The goal is the biaxial strain in the (001) plane that brings the in-plane stress of CoPt7 (Fm-3m) to 3.606 GPa, within 0.500 GPa. We calculate with MEAM in LAMMPS 22 Jul 2025. The data set contains runs at -2, -1, +1 and +2 % only.

We start at −2 % and obtain −5.640 GPa.
The current value is too low, and more stretching needs more tensile stress. The search therefore continues with −1 %, where it finds −2.581 GPa.
A straight line through the two latest runs hits the target at roughly +1.0 %. At +1 %, the nearest available setting, the result is 2.147 GPa.
Drawing a straight line through the last two results, we expect the target at about +1.6 %. The run at +2 %, the nearest option, yields 3.910 GPa.
The result is close enough to the target, and no further run is needed.